Searching crystals that contain bismuth for a target formation energy

This search goes through 10 crystals that contain bismuth until one reaches a formation energy of -0.276 eV/atom within 0.050 eV/atom. Calculations use PBEsol in VASP, one candidate at a time. Known values of mean nearest-neighbour distance from earlier calculations are collected here for all candidates.

```
candidate     structure  mean nearest-neighbour distance (Å)
Al4Bi2SbP         I-42m                                2.523
Sr2NbBiO6          I4/m                                2.137
In2BiSb3          P-6m2                                3.124
Bi2P2Te2S          P2/m                                2.669
Al2Ga3Bi2As3        R3m                                2.515
In4BiP3           P-43m                                2.613
CuBiS2             Pnma                                2.352
Bi2O3              Fdd2                                2.203
YPtBi          P4_2/mmc                                2.919
KSnBi            P6_3mc                                3.186
```

Previous results for crystals that contain bismuth show mean nearest-neighbour distance and formation energy rising together in most cases, with a larger mean nearest-neighbour distance usually paired with a higher formation energy. This guides the selection.

The search begins with Al2Ga3Bi2As3, whose formation energy is -0.094 eV/atom.

That is too high, so a crystal with a smaller mean nearest-neighbour distance comes next: CuBiS2, with a mean nearest-neighbour distance of 2.352 Å. It gives -0.319 eV/atom.

This is the crystal the search was looking for.